This section seeks the number of layers for which In2SeS (P3m1) attains a band gap of 0.916 eV, allowing a deviation of 0.050 eV. The band gap is calculated with PBE+D3(BJ) using GPAW. Runs were possible at 1, 2, 3 and 4 layers only, and the discussion below is confined to these settings.

A first run is made at 1 layer, yielding 1.766 eV.

The value obtained at the extreme setting used first is too high. This leaves only the settings on one side to be examined, beginning with 2 layers, for which the calculation gives 1.199 eV.

The value moved towards the target but did not reach it. A calculation further along, at 4 layers, gives 0.740 eV.

The target falls between the values obtained at 2 layers and at 4 layers. A run at 3 layers, lying between them, yields 0.920 eV.

As this value is within the tolerance of the target, the search is concluded, having required four runs in total.